This entry identifies which of 12 crystals of space group P1 has a band gap of 3.1 eV, within 0.2 eV. It calculates the band gap for one candidate at a time with LDA in the unnamed code. Earlier calculations give the formation energy of each candidate, as the following table lists.

```
candidate     formation energy (eV/atom)
Ga2BSbP2                           -0.13
SiGe3N4O2                          -1.10
Pd2As3P                            -0.33
Pd2AsP3                            -0.44
Ba4SeS7                            -1.58
Si3Ge9N16                          -0.62
Ba4Se3S5                           -1.53
Ga4B2Sb3P3                         -0.03
Si2GeN4                            -1.07
Nb2PtIrW2Mo2                       -0.19
FeCoPdPtB4                         -0.27
Si3GeN4O2                          -1.68
```

In earlier results for crystals of space group P1, the band gap is mostly smaller when the formation energy is higher. The candidates are chosen with this in mind.

1. The search starts with Ga2BSbP2, whose band gap comes out at 0.3 eV.
2. The result falls short of the target. The search moves to a lower formation energy and takes SiGe3N4O2 (-1.10 eV/atom), which gives 3.4 eV.
3. The last two results, joined by a straight line, point to a formation energy of about -1.01 eV/atom. Si2GeN4 (-1.07 eV/atom) lies nearest and gives 3.9 eV.
4. Si2GeN4 moves the result away from the target, which shows that the formation energy alone does not decide the outcome. Since the value lies above the target, the search picks Si3Ge9N16, whose formation energy of -0.62 eV/atom is higher. It gives 3.1 eV.

This crystal is the one the search looks for, so the search stops here.